Density among crystals of space group R3m

Which of 11 crystals of space group R3m has a density of 3.00 g/cm³, within 0.20 g/cm³? The density is calculated with WC in SIESTA 5.4.2, one candidate at a time.

Each candidate's mean atomic mass is already available. The table shows it:

| candidate | mean atomic mass (u) |
|---|---|
| GaIn4AsP4 | 72.78 |
| GeSnTeSe | 99.48 |
| Al5Sb4As | 69.69 |
| Zn3GaInO6 | 43.33 |
| Zr2HfNb2N5 | 61.68 |
| Si3C | 24.07 |
| Li4ZnIn2Co | 47.71 |
| Be3Hg2SeS4 | 63.54 |
| MgCdS2 | 50.21 |
| CuCSN | 30.41 |
| GePb2C | 124.76 |

Earlier work on crystals of space group R3m links mean atomic mass to density. A higher mean atomic mass mostly comes with a higher density. The choice of candidates follows this.

We start with Zn3GaInO6, which gives 6.05 g/cm³.

The result is above the target, so we pick a crystal with a lower mean atomic mass. This is Si3C, with 24.07 u. It yields 2.76 g/cm³.

A straight line through the last two results puts the target at a mean atomic mass of about 25.47 u. Of the remaining candidates, CuCSN comes nearest, at 30.41 u. It gives 2.97 g/cm³.

This is within the tolerance. The search is complete.